I need the biaxial strain in the (0001) plane at which GaN (wurtzite) has a phonon-limited hole mobility at 300 K normal to the strained plane of 313.64 cm²/(V s), with a tolerance of 10.00 cm²/(V s). To find it I ran PBEsol calculations in Quantum ESPRESSO at several settings. Mobilities combine HSE06 bands (VASP) with GGA electron–phonon couplings (Quantum ESPRESSO). Only the following settings can be run: 0, +1, +2 and +3 %.

At +1 % the result is 154.87 cm²/(V s).

That is too low, and one run does not tell me which direction to go, so I tried +3 % next. It gives 307.38 cm²/(V s). That is within tolerance, so I stopped there.